The question is which of 12 crystals of space group R3m has a minimum direct gap of 3.4 eV, within 0.1 eV. The minimum direct gap was calculated for one candidate at a time, with PBE+D3(BJ) in CP2K 2026.2. From earlier calculations, the volume per atom is already available for all candidates:

```
candidate,volume per atom (Å³)
MgZn2Cd2S5,22.4
LiAlSe2,22.4
CaSnNCl,20.6
Zn4CdTe2S3,24.2
CsLaNF,22.6
SiC,10.3
LiAlTe2,28.4
Zn3Cd3HgSe7,26.2
LiAlS2,19.1
Al2GaIn2As5,25.1
ZnAlInO4,11.4
Al4AsP3,20.9
```

Earlier results for crystals of space group R3m show that those with a larger volume per atom mostly have a smaller minimum direct gap, and this is used to guide the choice of candidates.

The first candidate is Al4AsP3, with a calculated minimum direct gap of 2.3 eV.

The value is too low. Moving to a smaller volume per atom, the next candidate was ZnAlInO4, with 11.4 Å³, and it gave 1.8 eV.

This result for ZnAlInO4 runs against the expected trend, so the volume per atom cannot be relied on entirely. Since the result is below the target, I chose a crystal with a smaller volume per atom, namely SiC (10.3 Å³), which gave 3.4 eV.

This crystal is accordingly the one that was being looked for, and no further candidates need to be examined.